We want to find the biaxial strain in the (0001) plane at which AlGaSbAs (P3m1) has a minimum direct gap of 0.383 eV, to within 0.010 eV. The calculations are done with PBEsol in GPAW. Each run must use one of the settings -2, -1, 0, +1 and +2 %. Other settings are not available.

We begin with 0 %, which yields 0.284 eV. The result lies below the target. Since one run gives no direction, we probe at -1 % and get 0.346 eV. From a linear estimate through the two most recent runs, the target should lie at about -1.6 %. The next run is at -2 %, the nearest available setting, and gives 0.388 eV. With 0.388 eV at -2 %, the target of 0.383 eV is reached. In total, three runs were needed.